At which pressure does the lattice parameter c of Zr2TiO6 (P-3m1) reach 8.467 Å, within 0.007 Å? We answer this with calculations using PET-MAD-S 1.6+D3(BJ) in UPET 0.3.1. Runs can be done at 0, 3, 6 and 12 GPa, and at no other setting.

We start at 0 GPa. The result is 8.536 Å. At this point the result is too high. It is known that pressure usually shortens the lattice parameters. Applying this, the next setting is 3 GPa, and the run gives 8.501 Å.

A linear estimate from the last two runs puts the target near 5.9 GPa. We use the closest available setting, 6 GPa. It gives 8.466 Å. This result is within the tolerance, and the search ends after three runs.